**A search of crystals of three elements for a prescribed transverse speed of sound**

This section searches 12 crystals of three elements for a transverse speed of sound of 3.042 km/s within 0.050 km/s, calculating one candidate at a time with SevenNet-l3i5 in SevenNet 0.13.0. The following table lists the candidates together with the mean atomic mass of each, already known.

| candidate | structure | mean atomic mass (u) |
|---|---|---|
| Ti3InN2 | P6_3/mmc | 47.74 |
| Al5CoCu | Cm | 36.77 |
| Ta2BP | R-3m | 100.92 |
| ScSbO4 | I-4 | 38.45 |
| HfNiGe | half-Heusler | 103.27 |
| TaNbO4 | Cmmm | 56.31 |
| CaPbF4 | R-3m | 53.88 |
| GeCO4 | I-4 | 24.77 |
| Mg4Ta2O9 | P321 | 40.21 |
| Cs2CdF4 | I4/mmm | 64.89 |
| Na2BrCl | P4/mmm | 40.33 |
| Ni3PdSi4 | Pmc2_1 | 49.35 |

Among crystals of three elements, a higher mean atomic mass has mostly gone with a lower transverse speed of sound in earlier results, and the choice is made accordingly. For ScSbO4, the first candidate, the calculation gives 2.066 km/s. Too low a result calls for a lower mean atomic mass. The candidate GeCO4, at 24.77 u, gives 3.215 km/s. Since the value is too high, the search moves to a higher mean atomic mass and takes Al5CoCu (36.77 u), which yields 3.023 km/s. The crystal sought has thereby been found, after three runs in total.